Mean nearest-neighbour distance of ZrV4N5 (Immm) as a function of strain along [100] under uniaxial stress

The target is a mean nearest-neighbour distance of 2.0518 Å for ZrV4N5 (Immm), within 0.0008 Å. To find the strain along [100] under uniaxial stress that gives it, runs with r2SCAN in VASP were made. For this search, the permitted settings are -1.2, 0, +1.2 and +2.4 % and no others.

The first run, at 0 %, gives 2.0421 Å.

Because stretching a crystal usually moves its atoms apart, a value that is too low calls for a move toward +1.2 %. The run there gives 2.0476 Å.

According to a straight line through the last two runs, about +2.1 % should meet the target. The run at +2.4 %, the closest setting, gives 2.0520 Å.

The target of 2.0518 Å is met within the tolerance, and no further runs are needed.